This section searches 11 sheets that contain cadmium for one with an ionisation energy of 7.69 eV, to within 0.20 eV. Candidates are calculated one at a time with r2SCAN+D3(BJ) in GPAW. For each candidate, the band gap is already known from earlier calculations. These values are listed below.

| candidate | form | band gap (eV) |
|---|---|---|
| CaCdCl4 | single layer | 4.85 |
| CdI2 | 2 layers | 2.81 |
| Cd2I3Cl | 3 layers | 2.48 |
| Zn3CdCl8 | single layer | 5.09 |
| CdGeBr6 | single layer | 1.87 |
| CdCl2 | turned 180°, Cl over Cd | 4.47 |
| ZnCdBr2Cl2 | 2 layers | 4.00 |
| ZnCdH4O4 | single layer | 2.87 |
| MgCdH4O4 | single layer | 3.24 |
| MgCd2Cl6 | 3 layers | 4.58 |
| CdBr2 | 2 layers | 3.74 |

Among sheets that contain cadmium, earlier results show that those with a larger band gap mostly also have a higher ionisation energy. This trend guided the choice of candidates.

1. The search begins with MgCd2Cl6, for which the calculation gives 8.29 eV.
2. With the result too high, ZnCdBr2Cl2 is chosen next for its smaller band gap of 4.00 eV. It gives 7.55 eV.

This value meets the target within the tolerance, so this crystal is the one being looked for.